Calculations with LDA in Quantum ESPRESSO 7.5 are used to determine the strain along [001] under uniaxial stress at which the minimum direct gap of BaSrZr2O6 (Pmm2) comes to 3.330 eV, within a tolerance of 0.020 eV. It should be kept in mind that the geometries come from a prior relaxation with PBEsol. The calculations, however, can only be carried out at -3, -1.5, 0, +1.5 and +3 %, and at no other settings.

We begin at +3 %, where the calculation yields 3.682 eV. The first run already used a setting at one end of the available range, and its value came out too high. Only settings on one side of it are therefore left to try, so the search moves on to 0 %, which gives 3.461 eV. From the last two points, a straight line hits the target at about -1.8 %. Running at -1.5 %, as close as the settings allow, yields 3.379 eV. A straight line through the last two runs reaches the target at about -2.4 %. The nearest available setting is -3 %, and there the result is 3.293 eV. In the end, no setting qualifies. The target of 3.330 eV falls between the results for the adjacent settings -3 % and -1.5 %, and both lie outside the tolerance. The closest result belongs to -3 %, namely 3.293 eV, and linear interpolation between the two indicates that the target would be met at about -2.4 %.